# Finding the pressure at which HfNiSi (half-Heusler) reaches a target maximum zone-centre phonon frequency without LO shift

For HfNiSi (half-Heusler), which pressure brings the maximum zone-centre phonon frequency without LO shift to 313.4 cm⁻¹? We accept a result within 2.0 cm⁻¹. Calculations are done with PBE, using Quantum ESPRESSO 7.5. Runs are possible only at 0, 2, 4 and 8 GPa.

First run: 0 GPa. Result: 294.2 cm⁻¹. As the first run was made at an end of the range and fell short, there is just one direction left to explore. Trying 2 GPa gives 301.5 cm⁻¹. The linear estimate from the last two runs is about 5.3 GPa. We take 4 GPa, the closest available setting. The result is 307.5 cm⁻¹. The direction is right, so we keep going. At 8 GPa, the result is 319.6 cm⁻¹. The search ends without a match. The target of 313.4 cm⁻¹ falls between the results for 4 GPa and 8 GPa. These are neighbouring settings, but both miss the tolerance. We report 4 GPa, which gives 307.5 cm⁻¹. Linear interpolation puts the target near 6.0 GPa.